We ask at which share of Bi replaced by Sb the lattice parameter c of Bi6Te5Se (P3m1) reaches 23.23 Å, within 0.02 Å. We answer this with PBE+D4 calculations in VASP 6.6.1. Calculations are available only at 0, 16.7, 66.7, 83.3 and 100 %.

We begin with 16.7 %, which gives 23.57 Å. The result lies above the target. A second run at 0 % is needed to find the direction. It yields 23.65 Å. A linear estimate from the last two runs points to about 88 %. We run the closest available setting, 83.3 %. This yields 23.24 Å. This agrees with the target within the tolerance, and the search ends.

The table below gives every run in chronological order.

```
share replaced (%)  c (Å)
16.7                23.57
0                   23.65
83.3                23.24
```